**Tuning the density of Al2AsP (R3m) through the biaxial strain in the (0001) plane**

This section searches for the biaxial strain in the (0001) plane at which Al2AsP (R3m) has a density of 3.033 g/cm³, within 0.009 g/cm³. The runs use PET-MAD-S 1.6 in UPET 0.3.1. The data set covers -1, 0, +1 and +2 % and no intermediate settings.

The first run, at +2 %, gives 2.966 g/cm³. So far the result is too low, and stretching a crystal usually lowers its density. This points to +1 % as the next setting. It gives 3.012 g/cm³. The change went the right way and fell short, so the search continues to 0 %, where the result is 3.058 g/cm³. The search ends without a match. Results for the neighbouring settings 0 % and +1 % enclose the target of 3.033 g/cm³, yet both fall outside the tolerance. Of the two, +1 % comes closest, at 3.012 g/cm³. Linear interpolation places the target at about +0.5 %.

The table below lists every run described above, in the order in which they were made.

```
strain (%),density (g/cm³)
2,2.966
1,3.012
0,3.058
```